It was to be found which of 14 films that contain arsenic reaches a surface energy of 0.776 J/m², within 0.060 J/m². For this, the candidates were calculated one at a time with PBEsol, using VASP. The mean nearest-neighbour distance of each candidate is known from earlier calculations and is listed below.

| candidate | crystal structure | film | mean nearest-neighbour distance (Å) |
|---|---|---|---|
| In5SbAs3P(11-20) | R3m | 6.5 Å | 2.6235 |
| GaIn2Sb2As(010) | Imm2 | 11.4 Å | 2.7519 |
| GaIn2SbAs2(11-20) | P3m1 | 4.3 Å | 2.5436 |
| In2WMoAs2(100) | C2/m | 9.3 Å | 2.6612 |
| Co2W2BAs(100) | Pmn2_1 | 6.8 Å | 2.1425 |
| Ru2AsP(100) | Pmn2_1 | 9.6 Å | 2.3252 |
| GaIn2As2P(010) | Imm2 | 6.2 Å | 2.5175 |
| CaFe2AsP(100) | I4mm | 7.7 Å | 2.3358 |
| Al2BAs3(010) | Imm2 | 22.8 Å | 2.2197 |
| KSn2AsBr2(11-20) | P-6m2 | 6.3 Å | 2.9274 |
| B2SbAs(11-20) | R3m | 8.9 Å | 2.0921 |
| In3Sb2As(10-10) | P-3m1 | 14.2 Å | 2.8509 |
| AlIn4As5(100) | I-4m2 | 8.5 Å | 2.5710 |
| In5As4P(100) | I-4m2 | 4.3 Å | 2.5617 |

Among films that contain arsenic, earlier results indicate that the surface energy is mostly lower where the mean nearest-neighbour distance is larger. This served as a guide in the search.

The first calculation was done for AlIn4As5(100) and gave a surface energy of 0.582 J/m².

To bring the result up, GaIn2As2P(010) was taken next, as its mean nearest-neighbour distance of 2.5175 Å is smaller. It gave 0.670 J/m².

Too low a result was obtained, and the next candidate, CaFe2AsP(100), was picked for its smaller mean nearest-neighbour distance of 2.3358 Å. Its result is 1.852 J/m².

No crystal meeting the criteria was identified in three runs. A mean nearest-neighbour distance in the range 2.3358 Å to 2.5175 Å is indicated by the results and by the rule used for the search, but no candidate that has not yet been tried lies in that range. The best result, 0.670 J/m², was obtained for GaIn2As2P(010).